Among 9 crystals that contain copper, one with a Fermi velocity of 11.1 ×10⁵ m/s is sought, within 0.3 ×10⁵ m/s. The candidates are calculated one by one with MS2 in VASP 6.6.1. Geometries were taken from a PBE relaxation done beforehand.

The mean atomic mass is already known for each candidate. It is listed below.

```
candidate,mean atomic mass (u)
LiCu3 (I4/mmm),49
AlNiCu2 (P2/m),53
Cu2AgSn (P4/mmm),88
InCuAu2 (P4/mmm),143
AlCu2Ag (Cmmm),65
AlCu (R-3m),45
CuAu (WC type),130
AlCo2Cu (P-6m2),52
FeCuSe2 (P3m1),69
```

Among crystals that contain copper, a higher mean atomic mass usually goes with a higher Fermi velocity. The search uses this to pick the next candidate.

The first candidate is AlCu. Its Fermi velocity comes out as 9.0 ×10⁵ m/s. The last result is too low. A higher mean atomic mass should help, so AlCu2Ag (65 u) is calculated. It gives 9.8 ×10⁵ m/s. A straight line through the last two results puts the target at a mean atomic mass of about 97 u. Of the crystals left, Cu2AgSn comes nearest, with 88 u. It gives 10.9 ×10⁵ m/s. The result is within the tolerance of the target. This crystal is the answer, found after three runs.